Among 12 crystals that contain aluminium I want to find one with a formation energy of -0.999 eV/atom, within 0.100 eV/atom. The formation energy is computed with r2SCAN in the unnamed plane-wave code for one candidate after another. For each candidate the volume per atom is already available from earlier calculations. I list them here.

```
candidate	structure	volume per atom (Å³)
TiAl5Ir	P4/mmm	16.1
Sc2AlBiO6	P-6m2	12.9
AlAg	R-3m	16.4
Sc2AlGa3As6	P31m	24.8
HfAl2SnO6	P4/mmm	10.0
ZnAlCuP2	Pmmm	17.8
AlGaInSb3	P6_3mc	31.1
Al12Ni2Rh6IrRu3	Fmm2	13.0
TiAl	C2/m	16.1
AlGaIn2Te4	I-42m	31.1
Ti2Al3C4	P6_3/mmc	10.7
AlWSeS3	Amm2	19.9
```

I rely on a pattern seen earlier for crystals that contain aluminium: those with a larger volume per atom mostly show a higher formation energy.

The first candidate is AlGaInSb3. It gives -0.213 eV/atom. That is too high, so I turn to a crystal with a smaller volume per atom: AlWSeS3, at 19.9 Å³. It gives -0.605 eV/atom. Too high, then. I move to AlAg, whose volume per atom is smaller at 16.4 Å³, and get -0.018 eV/atom. The rule of thumb does not hold for AlAg, whose result moved away from the target. Evidently the volume per atom is not everything. The search goes on. Since the value lies above the target, I choose a crystal with a smaller volume per atom. This is HfAl2SnO6 (10.0 Å³), which gives -2.656 eV/atom. A straight line through the last two results puts the target at a volume per atom of about 14.0 Å³. Of the crystals left, Al12Ni2Rh6IrRu3 comes nearest, at 13.0 Å³, and it gives -0.994 eV/atom. The result lies within the tolerance of the target, which makes this the crystal I wanted.